Finding the biaxial strain in the (001) plane at which Cu3Rh (Cmmm) has a given Fermi velocity

Find the biaxial strain in the (001) plane for which the Fermi velocity of Cu3Rh (Cmmm) equals 3.87 ×10⁵ m/s, within 0.01 ×10⁵ m/s. The calculations use PBEsol and run in VASP. The allowed settings are -1.5, -0.75, 0, +0.75 and +1.5 %. We cannot run a calculation at any other setting.

At 0 %, the first calculation gives 3.90 ×10⁵ m/s. Too high. With one point we cannot tell which way to move. So we try +1.5 %. The result is 3.83 ×10⁵ m/s.

A linear estimate from the last two runs gives about +0.64 %. The nearest available setting is +0.75 %. There we get 3.87 ×10⁵ m/s. This value is close enough to the target of 3.87 ×10⁵ m/s. The search stops here.